We want to find the pressure that brings the minimum direct gap of CsPbI3 (cubic perovskite) to 0.954 eV, within 0.030 eV. The minimum direct gap is calculated with PW91, using GPAW 26.7.0. All calculations used structures that had been relaxed beforehand with PBE. Runs are possible at 0, 1, 2, 3 and 4 GPa and at no other setting.

Starting at 0 GPa, the calculation gives 1.431 eV. The starting setting sat at the edge of what is available, and the value it produced is too high. That leaves only settings on one side. Running 1 GPa next gives 1.254 eV.

From the last two runs, a linear estimate places the target near 2.7 GPa. The run at 3 GPa, the nearest available setting, gives 0.940 eV. With this result inside the tolerance, the search for 0.954 eV is complete after three runs.